Finding a crystal with a given band gap among crystals that contain niobium

Question: which of 13 crystals that contain niobium has a band gap of 1.9 eV, within 0.1 eV? The band gap is calculated for one candidate at a time with WC in Quantum ESPRESSO. All structures had been relaxed with PBEsol prior to the calculations.

Known in advance for all candidates: the mean atomic mass.

| candidate | structure | mean atomic mass (u) |
|---|---|---|
| YNbO4 | C2/c | 41 |
| Y4TaNb2SbO16 | C2 | 46 |
| NbP | I4_1md | 62 |
| Ba2LaNbO6 | C2/m | 60 |
| Nb3P | I-42m | 77 |
| HfNbPb2O6 | P4/mmm | 78 |
| LiNbO3 | R-3c | 30 |
| HfNbSnPbO6 | F-43m | 69 |
| TaNbO5 | Pmc2_1 | 51 |
| ScNbO4 | P-4m2 | 34 |
| Nb2CN | R-3m | 53 |
| LiNbBi2O6 | Pm | 61 |
| SrZr2Nb2Pb2O12 | R-3m | 56 |

The choice of candidate relies on earlier results for crystals that contain niobium, in which a higher mean atomic mass mostly came with a smaller band gap.

Starting with Nb2CN, the band gap comes out as 0.0 eV. Since the value is below the target, ScNbO4 follows, with its lower mean atomic mass of 34 u. It gives 1.9 eV. This crystal is the one sought. Search complete.